# The biaxial strain in the (001) plane at which MnCr2O4 (spinel) reaches a given in-plane stress

To find the biaxial strain in the (001) plane at which MnCr2O4 (spinel) has an in-plane stress of 2.1 GPa (within 0.4 GPa), calculations were run with PBEsol using the unnamed plane-wave code. The data set contains runs for -2, -1, +1 and +2 %, and for no other settings.

The first run, at −2 %, gives −4.5 GPa. We know that more stretching needs more tensile stress. With the value so far too low, the next run is placed at −1 %. It gives −2.3 GPa. From a straight line through the last two points, the target lies at about +1.0 %. The run at +1 %, which is closest to that, gives 2.2 GPa. Since this falls within the tolerance, the search is complete.